Strain along [11-20] under uniaxial stress as a handle on the mean nearest-neighbour distance of BN (P6_3/mmc)

Here's a search for the strain along [11-20] under uniaxial stress at which BN (P6_3/mmc) has a mean nearest-neighbour distance of 1.4289 Å (tolerance 0.0006 Å). All runs are LDA, done in GPAW. Keep in mind that runs are only possible at -1.5, -1, -0.5 and 0 %, so the answer has to be one of those settings.

At 0 %, the first calculation comes out at 1.4368 Å. The current value is too high, and stretching a crystal usually moves its atoms apart. That makes -1 % the sensible next step. It gave 1.4291 Å. This one is inside the tolerance, which ends the search.